Using PET-OMat-S in UPET, candidates from 8 crystals of space group I4_1/a are calculated in turn to find a maximum zone-centre phonon frequency without LO shift of 460.1 cm⁻¹, within 10.0 cm⁻¹. From earlier calculations, volume per atom for each candidate is as follows.

```
candidate  volume per atom (Å³)
WSbO4                      13.1
TiNbS4                     19.1
SrMn2O4                    13.3
MgZnF4                     11.6
HfSnS4                     21.2
WAsO4                      11.0
CdNi2O4                    11.5
In4Ni                      23.3
```

Earlier results for crystals of space group I4_1/a show that those with a larger volume per atom mostly have a lower maximum zone-centre phonon frequency without LO shift. This guides the choice.

1. Starting with CdNi2O4: 630.2 cm⁻¹.
2. That is too high, so the next candidate should have a larger volume per atom: TiNbS4, with 19.1 Å³, which gives 398.9 cm⁻¹.
3. That is below the target, so the next candidate should have a smaller volume per atom: SrMn2O4, whose volume per atom is 13.3 Å³. It gives 605.7 cm⁻¹.

TiNbS4 gave the closest result, 398.9 cm⁻¹. By the rule guiding the search and the results so far, the wanted crystal needs its volume per atom between 13.3 Å³ and 19.1 Å³. No untried candidate is in that window, so the search stops after three runs.